Runs with PBE in SIESTA are used to find a crystal with a density of 3.0 g/cm³, within 0.1 g/cm³. There are 9 crystals with the cubic perovskite structure that contain hydrogen to choose from, and they are calculated one at a time. The mean atomic mass is known for all candidates. The table lists it.

```json
[
  {"candidate": "ZnCuH3", "mean atomic mass (u)": 26},
  {"candidate": "CaNiH3", "mean atomic mass (u)": 20},
  {"candidate": "CaFeH3", "mean atomic mass (u)": 20},
  {"candidate": "ZnAgH3", "mean atomic mass (u)": 35},
  {"candidate": "ZnInH3", "mean atomic mass (u)": 37},
  {"candidate": "NaZnH3", "mean atomic mass (u)": 18},
  {"candidate": "KNbH3", "mean atomic mass (u)": 27},
  {"candidate": "CaPdH3", "mean atomic mass (u)": 30},
  {"candidate": "CaCuH3", "mean atomic mass (u)": 21}
]
```

Within crystals with the cubic perovskite structure that contain hydrogen, the density is mostly higher where the mean atomic mass is higher. This rule from earlier results directs the search.

1. Candidate 1 is ZnInH3, with a density of 5.2 g/cm³.
2. This result is too high. A crystal with a lower mean atomic mass is therefore next. This is CaCuH3, with a mean atomic mass of 21 u. It gives 3.7 g/cm³.
3. Too high a value calls for a lower mean atomic mass. The next candidate is NaZnH3, at 18 u. The result is 3.0 g/cm³.

This value is close enough to the target. No further crystal is checked.